Question: which of 10 crystals of space group P-6m2 reaches a longitudinal speed of sound of 3.69 km/s, to within 0.10 km/s? Candidates are run one after another with MACE-MPA-0 in MACE.

For each candidate, the mean atomic mass is already available:

| candidate | mean atomic mass (u) |
|---|---|
| ZrWC2 | 75 |
| AlNi3Bi | 82 |
| TiMo2N3 | 47 |
| InNi3Bi | 100 |
| Ni4Te3Se | 87 |
| Fe4Sb2TeSe | 84 |
| GaNi3Bi | 91 |
| MnFe2Pt | 90 |
| Ta3Mn3Sn2 | 118 |
| ZrCrN2 | 43 |

For crystals of space group P-6m2, earlier results point to a rule: a higher mean atomic mass usually means a lower longitudinal speed of sound. That guides the choice of candidates.

The search begins with MnFe2Pt, at 4.19 km/s. Too high. We move to a higher mean atomic mass and try InNi3Bi (100 u), which gives 3.91 km/s. The result is above the target, so the next candidate should have a higher mean atomic mass. Ta3Mn3Sn2, with 118 u, comes out at 3.66 km/s. That fits, so the search stops with this crystal.